This search asks which of 13 crystals that contain lanthanum has an elastic constant C13 of 59.4 GPa to within 2.0 GPa. Candidates are calculated one by one with PET-OMAD-S, using UPET. Earlier calculations give the mean nearest-neighbour distance for every candidate, as listed here.

| candidate | structure | mean nearest-neighbour distance (Å) |
|---|---|---|
| KLaSn2Te6 | P4/mmm | 3.1218 |
| LaZn5 | P6/mmm | 2.6802 |
| KLaSn2Se6 | P4/mmm | 2.8675 |
| LaRu2As2 | I4/mmm | 2.5941 |
| LaGa2 | P6/mmm | 2.7424 |
| La2Al6AgAu | P4mm | 2.6787 |
| LaCo2Si2 | I4/mmm | 2.4249 |
| LaAl2N3 | P-3m1 | 2.1606 |
| La6MgSi | P4/mmm | 3.3578 |
| La2ZnNiS6 | R-3 | 2.4130 |
| LaIrSi3 | I4mm | 2.5194 |
| LaIn2N3 | P-3m1 | 2.3884 |
| La2PN | R-3m | 2.7524 |

The choice is guided by a trend seen in earlier results for crystals that contain lanthanum: a larger mean nearest-neighbour distance mostly means a lower elastic constant C13.

We start with LaCo2Si2, which gives 87.0 GPa.

This is too high, so we go to a crystal with a larger mean nearest-neighbour distance: LaGa2, whose mean nearest-neighbour distance is 2.7424 Å. It gives 45.3 GPa.

Linear estimation from the last two results points to a mean nearest-neighbour distance of about 2.6350 Å. Next is LaRu2As2, closest at 2.5941 Å, giving 73.2 GPa.

From the last two results, a linear estimate suggests a mean nearest-neighbour distance of about 2.6675 Å. We take La2Al6AgAu, the nearest remaining crystal at 2.6787 Å, and get 58.9 GPa.

This is the crystal we were after, which ends the search after four runs.